We want to know the pressure for which the lattice parameter c of LiAlO2 (R-3m) comes to 13.6913 Å within 0.0200 Å. Calculations with r2SCAN+D3(BJ), carried out in GPAW, will tell us. Keep in mind that runs are available only at 0, 3, 6 and 12 GPa, so the answer has to be one of these values.

At 0 GPa, where we start, the calculation gives 14.1610 Å. Our current result is too high, and we know that pressure usually shortens the lattice parameters. This tells us which side of the range to search, and the next run, with 3 GPa, gives 14.0299 Å.

A linear estimate from the last two runs puts the target at roughly 10.7 GPa. The nearest setting available is 12 GPa, which gives 13.7016 Å. This meets the target of 13.6913 Å within the tolerance, and the search is complete.